Among 12 films with (110) faces, we look for one with an electron affinity of 3.972 eV, to within 0.100 eV. Candidates are calculated one after another with PBEsol+D3(BJ) in GPAW. The structures used here are those relaxed with r2SCAN. The table gives the band gap of the candidates, taken from earlier calculations.

```json
[
  {"candidate": "CdGeAs2(110)", "crystal structure": "I-42d", "film": "4.2 Å", "band gap (eV)": 0.93},
  {"candidate": "GaAs(110)", "crystal structure": "zinc blende", "film": "6.0 Å", "band gap (eV)": 0.27},
  {"candidate": "InSb(110)", "crystal structure": "zinc blende", "film": "13.8 Å", "band gap (eV)": 0.47},
  {"candidate": "HgS(110)", "crystal structure": "zinc blende", "film": "16.6 Å", "band gap (eV)": 0.30},
  {"candidate": "Rb2SiF6(110)", "crystal structure": "Fm-3m", "film": "11.9 Å", "band gap (eV)": 6.66},
  {"candidate": "MgTe(110)", "crystal structure": "rock salt", "film": "4.2 Å", "band gap (eV)": 1.54},
  {"candidate": "SrCaPCl(110)", "crystal structure": "P4/mmm", "film": "12.1 Å", "band gap (eV)": 0.72},
  {"candidate": "GaSb(110)", "crystal structure": "zinc blende", "film": "8.6 Å", "band gap (eV)": 0.61},
  {"candidate": "Li2SiO3(110)", "crystal structure": "Cmc2_1", "film": "14.0 Å", "band gap (eV)": 4.37},
  {"candidate": "CuBr(110)", "crystal structure": "zinc blende", "film": "10.1 Å", "band gap (eV)": 1.01},
  {"candidate": "CsKF2(110)", "crystal structure": "P4/mmm", "film": "11.4 Å", "band gap (eV)": 4.55},
  {"candidate": "Ga2SeS(110)", "crystal structure": "Pmn2_1", "film": "10.4 Å", "band gap (eV)": 1.42}
]
```

Among films with (110) faces, a larger band gap has mostly gone with a smaller electron affinity in earlier results. The search uses this as a guide.

The first candidate is Rb2SiF6(110). Its electron affinity comes out at 1.345 eV. To raise the result, MgTe(110) is taken next, with a smaller band gap of 1.54 eV. It gives 3.449 eV. A line through the last two points meets the target at a band gap of about 0.27 eV. GaAs(110), with 0.27 eV, lies closest and yields 4.742 eV. Linear estimate: band gap about 1.03 eV. Nearest remaining candidate: CuBr(110), 1.01 eV. Result: 4.033 eV. The result is within the tolerance, so this is the crystal that was looked for.